At which biaxial strain in the (0001) plane does the volume per atom of MgZn7S8 (P3m1) come to 21.2 Å³, within 0.1 Å³? This question is addressed by MACE-MPA-0 calculations performed with MACE. The settings considered here are limited to 0, +1, +2 and +3 %.

The search begins at 0 %, where the value is 20.6 Å³.

The present value is too low. Because stretching a crystal usually gives it more volume, the appropriate next setting is +2 %, and this yields 21.2 Å³. As this matches 21.2 Å³ within the tolerance, the procedure is complete after two runs.